This report tracks a search for the share of As replaced by C that brings the lattice parameter c of Al4As3P (Amm2) to 11.11 Å within 0.01 Å, using GFN1-xTB in tblite. Calculations can be run at 0, 5.56, 8.33 and 16.67 % and at no other settings.

Run 1 at 5.56 % gives 11.06 Å. This falls short of the target. To learn the direction, we run at 16.67 % and get 10.91 Å. A straight line through the last two results meets the target at about 1.9 %, so we run at the nearest available setting, 0 %, and get 11.11 Å. This is within tolerance of the target, so the search ends.